# Pressure needed for a given lattice parameter a of Sn2Se3S (P-3m1)

The question is at which pressure the lattice parameter a of Sn2Se3S (P-3m1) reaches 3.784 Å, within 0.001 Å. Calculations with PBE+D3(BJ) in GPAW answer it. Runs are available only at 0, 0.5, 1 and 1.5 GPa.

The first setting is 1.5 GPa. It gives 3.771 Å.
So far the result is too low. Because pressure usually shortens the lattice parameters, the search moved to 1 GPa. That run gave 3.778 Å.
A straight line through the last two results meets the target near 0.57 GPa. The run at 0.5 GPa gives 3.784 Å.
This value lies close enough to the target of 3.784 Å. The search is complete.